The question in this section is which of 13 crystals that contain gallium has a band gap of 1.91 eV, to within 0.08 eV. The band gap was calculated one candidate at a time with PBEsol in the unnamed plane-wave code.

The following table lists the known mean atomic mass of each candidate.

```
candidate,structure,mean atomic mass (u)
Sr2GaSbO6,Fm-3m,46.3
GaN,P3m1,41.9
GaIn7N8,P3m1,61.6
CdGa2Se4,I-4,81.1
Nb2GaC,P6_3/mmc,66.9
GaO,R-3m,42.9
GaN,wurtzite,41.9
GaAg,CsCl type,88.8
GaAl3N4,P-42m,25.8
HoGa2,P6/mmm,101.5
Ga2Au,Pnma,112.1
TlGaTe2,I4/mcm,132.3
Ga2SbN,P3m1,68.8
```

Earlier results for crystals that contain gallium show that those with a higher mean atomic mass mostly have a smaller band gap, and this was used to guide the choice of candidates.

The calculation for Sr2GaSbO6, the first candidate, gives 1.12 eV.

As this is too low, a crystal with a lower mean atomic mass was needed, and GaAl3N4, at 25.8 u, gives 3.00 eV.

As this is too high, a crystal with a higher mean atomic mass was needed, and GaN (P3m1), at 41.9 u, gives 1.87 eV.

This is within the tolerance, so this crystal is the one that was being looked for.